## Biaxial strain in the (100) plane required for a target minimum direct gap of GaInO3 (Cm)

Target: a minimum direct gap of 0.979 eV for GaInO3 (Cm), within 0.010 eV, set by biaxial strain in the (100) plane. Runs use PBEsol+D3(BJ) in SIESTA. Before these calculations, each structure was relaxed with PBE. The accessible settings are limited to -3, -1.5, 0, +1.5 and +3 %.

First run: 0 %, with 0.948 eV. Too low. One run gives no direction, so a second is made at -3 %: 1.015 eV. The last two runs, joined by a straight line, reach the target at about -1.4 %. The run at -1.5 %, the nearest setting, yields 1.006 eV. Between the neighbouring settings -1.5 % and 0 %, the results pass the target 0.979 eV without either coming within the tolerance. Setting -1.5 % comes closest, with 1.006 eV. By linear interpolation the target would be reached at about -0.8 %.